Here's a search for the biaxial strain in the (0001) plane at which MoTeSe (R3m) has a mean nearest-neighbour distance of 2.6033 Å (tolerance 0.0010 Å). All runs are PBE+D3(BJ), done in VASP. For reference, the setup only allows runs at -1, 0, +1 and +2 %.

Starting at 0 %, the result is 2.5972 Å.

The current value is too low, and stretching a crystal usually moves its atoms apart. That makes +1 % the sensible next step. It gave 2.6039 Å.

This one is inside the tolerance, which ends the search.

Interpolated between the runs, the setting for exactly 2.6033 Å is about +0.91 %.